A target band gap among crystals that contain copper

Calculations with LDA+U in SIESTA are made, candidate by candidate, to find which of 10 crystals that contain copper reaches a band gap of 1.01 eV within 0.04 eV. The mean atomic mass is already known for each candidate and is listed below.

| candidate | mean atomic mass (u) |
|---|---|
| KCuO (I4/mmm) | 40 |
| ScInCu2O4 (P-3m1) | 44 |
| ScAlCu2O4 (P-3m1) | 33 |
| AlGaCu2O4 (P-3m1) | 36 |
| CuBiO2 (P2_1/m) | 76 |
| CuBiO2 (Immm) | 76 |
| LiCuO (I4/mmm) | 29 |
| BaSrCu4O4 (I-4m2) | 54 |
| AlInCu2O4 (P-3m1) | 42 |
| AlInCu2S4 (P-3m1) | 50 |

For crystals that contain copper, earlier results indicate that the band gap is mostly smaller where the mean atomic mass is higher. Candidates are chosen accordingly. For LiCuO, the first candidate, a band gap of 1.53 eV is obtained. A higher mean atomic mass is sought because the last value is too high. The candidate ScInCu2O4 (44 u) is taken and gives 1.01 eV. This is the crystal that was looked for. The search is concluded after two runs.